To locate the biaxial strain in the (100) plane that brings the maximum zone-centre phonon frequency without LO shift of Si3Ge (P-4m2) to 466 cm⁻¹ (tolerance 1 cm⁻¹), we carried out a series of PBE calculations with GPAW. Calculations are available only at the following settings: 0, +1.2, +2.4 and +3.6 %.

We began at 0 %, which yields 478 cm⁻¹. The first run used the extreme setting and returned a value that was too high. This left settings on a single side of it, of which +1.2 % was tried next. The result was 472 cm⁻¹.

A straight line through the last two runs reaches the target at about +2.4 %. The nearest available setting, +2.4 %, gives 466 cm⁻¹. The result is within the tolerance, so no further runs were required.

The table below summarizes all runs described above, in chronological order.

\begin{tabular}{lr}
\hline
strain (\%) & max. phonon at Γ, no LO shift (cm⁻¹) \\
\hline
0 & 478 \\
1.2 & 472 \\
2.4 & 466 \\
\hline
\end{tabular}